Using HSE06+D3(BJ) in VASP, we calculate the band gap of 12 crystals of three elements one by one until one reaches 1.355 eV, within 0.200 eV. All structures were first relaxed with PBE. Only then were the listed properties calculated, with a different method. Before the search begins, the mean atomic mass is already available for every candidate, as shown below.

<table>
<tr><th>candidate</th><th>structure</th><th>mean atomic mass (u)</th></tr>
<tr><td>Ag2BrCl</td><td>P4/mmm</td><td>83</td></tr>
<tr><td>SrCuF3</td><td>P2/m</td><td>42</td></tr>
<tr><td>Al5As2P3</td><td>I-4m2</td><td>38</td></tr>
<tr><td>SnSiO4</td><td>Pmn2_1</td><td>35</td></tr>
<tr><td>Zn2CdSe3</td><td>P3m1</td><td>80</td></tr>
<tr><td>GaIn5N6</td><td>Cm</td><td>61</td></tr>
<tr><td>GaInAs2</td><td>P3m1</td><td>84</td></tr>
<tr><td>MgSiN2</td><td>Pna2_1</td><td>20</td></tr>
<tr><td>Si4SnC5</td><td>R3m</td><td>29</td></tr>
<tr><td>Na5Li3O4</td><td>P-43m</td><td>17</td></tr>
<tr><td>ZnGa2Te4</td><td>Ama2</td><td>102</td></tr>
<tr><td>MgGeN2</td><td>P-6m2</td><td>31</td></tr>
</table>

Earlier data on crystals of three elements show a tendency that helps here. Those with a higher mean atomic mass mostly have a smaller band gap, and the next candidate is chosen accordingly.

We begin with SrCuF3. Its band gap comes out as 4.000 eV. That is too high, so the next candidate has a higher mean atomic mass: GaInAs2, with 84 u. It gives 0.161 eV. Joining the last two results by a straight line, the target falls at a mean atomic mass of roughly 71 u. Among those left, Zn2CdSe3 with 80 u is nearest, and its result is 1.750 eV. Because this is too high, we try Ag2BrCl, which has a higher mean atomic mass (83 u), and obtain 1.382 eV. This is close enough to 1.355 eV, so this crystal is the answer to the search.